The question in this section is which of 11 crystals of space group P-4m2 has an effective electron mass of 0.60 mₑ, to within 0.02 mₑ. The effective electron mass was calculated one candidate at a time with PBEsol in VASP.

For each of the candidates, the minimum direct gap is known from previous calculations. These values are given below.

```
candidate   minimum direct gap (eV)
ZrSO                            1.5
HfSnS4                          1.1
Zr2GeSnO8                       1.0
LiIn3P2Te2                      0.7
ZrPCl                           0.7
ZnBeS2                          3.1
CsLiSnN2                        0.8
Ba2Zr2N3F3                      1.7
B2SbP                           0.6
La2I2NCl                        1.4
CdPbSe2                         1.1
```

For crystals of space group P-4m2, earlier results suggest that a larger minimum direct gap usually goes with a larger effective electron mass. This trend helped to decide which candidate to try next.

1. The search started with B2SbP, giving an effective electron mass of 0.30 mₑ.
2. As this is too low, a crystal with a larger minimum direct gap was needed, and La2I2NCl, at 1.4 eV, gives 0.64 mₑ.
3. As this is too high, a crystal with a smaller minimum direct gap was needed, and HfSnS4, at 1.1 eV, gives 0.59 mₑ.

The result is within the tolerance of the target, which means this is the crystal being looked for. The search took three runs.